Worked example: choosing from crystals of space group R3 by volume per atom

Here we search 12 crystals of space group R3 for a volume per atom of 22.515 Å³, allowing 0.500 Å³ either way. Every calculation is an rVV10 run in VASP 6.6.1, made for one candidate before moving on. The mean atomic mass of each candidate is already known and is given in the table below.

| candidate | mean atomic mass (u) |
|---|---|
| TiCoCl6 | 40 |
| InAgTcCl6 | 59 |
| Sn3Te5Se | 119 |
| Zr3Se5S | 78 |
| Ti3Te5Se | 96 |
| Hf3Te5Se | 139 |
| AgAuTcCl6 | 68 |
| Zr3SeS5 | 57 |
| Cr2SiGeS6 | 40 |
| Sc2AlN3 | 26 |
| Zn2SiGeSe6 | 71 |
| TiCrI6 | 108 |

Earlier results for crystals of space group R3 show that those with a higher mean atomic mass mostly have a larger volume per atom. We use this to guide the choice. Take Hf3Te5Se first. Its calculated volume per atom is 30.814 Å³. Since the value is too high, we choose Ti3Te5Se, with a lower mean atomic mass of 96 u, and obtain 27.284 Å³. To bring the value down, we move to AgAuTcCl6, whose mean atomic mass of 68 u is lower. Its result is 22.782 Å³. This is the crystal that meets the target of 22.515 Å³, and we stop after three runs.